The biaxial strain in the (001) plane at which the volume per atom of TiSO5 (Pnma) attains 13.842 Å³, to within 0.020 Å³, is to be determined. For this purpose, calculations are carried out with PET-OMAD-S using UPET. The settings open to calculation are restricted to -1.6, -0.8, 0, +0.8 and +1.6 %.

The first run, at 0 %, gives 13.733 Å³. The value obtained so far is too low. Since stretching a crystal usually gives it more volume, the next run is made at +0.8 %, which gives 13.842 Å³. Since this falls within the tolerance, the search is complete, two runs having been made.